## The density across crystals of space group R-3m that contain phosphorus and the search for a match

We searched 10 crystals of space group R-3m that contain phosphorus for a density of 9.84 g/cm³ (within 0.20 g/cm³). The density of each candidate was computed in turn with PET-OMat-S in UPET. The mean atomic mass is already known for every candidate and is listed below.

```
candidate  mean atomic mass (u)
TaNb4P5                   70.74
InP3                      51.94
Lu2BiP                   147.47
Ga2AsP                    61.34
K4HgP2                    59.85
LuTaP2Cl2                 81.46
ScTaP2Cl2                 59.79
Ca2PCl                    36.65
In2AsP                    83.88
Al2AsP                    39.96
```

For crystals of space group R-3m that contain phosphorus, earlier results indicate that the density is mostly higher where the mean atomic mass is higher. We rely on this when choosing candidates.

First in line is Al2AsP. Its density is 3.80 g/cm³.

This is too low, so we turn to a crystal with a higher mean atomic mass: Lu2BiP, whose mean atomic mass is 147.47 u. It gives 9.70 g/cm³.

This is close enough to 9.84 g/cm³ to satisfy the tolerance, and we take this crystal as the result.